At which share of In replaced by Al does the bulk modulus of InN (zinc blende) reach 186 GPa, within 4 GPa? You answer this with PBE calculations in VASP 6.6.1. For this task, you pick your runs from 0, 25, 50, 75 and 100 % and from nothing else.

A first calculation at 100 % gives 194 GPa. The first value is too high, and the setting behind it already lies at the edge of the range. The remaining candidates all lie on one side, and 75 % comes next. It yields 173 GPa. No setting reaches the target of 186 GPa. The neighbouring settings 75 % and 100 % give results on either side of it, but neither lies within the tolerance. The closer one is 100 %, with 194 GPa. A straight line between the two results crosses the target at about 90 %.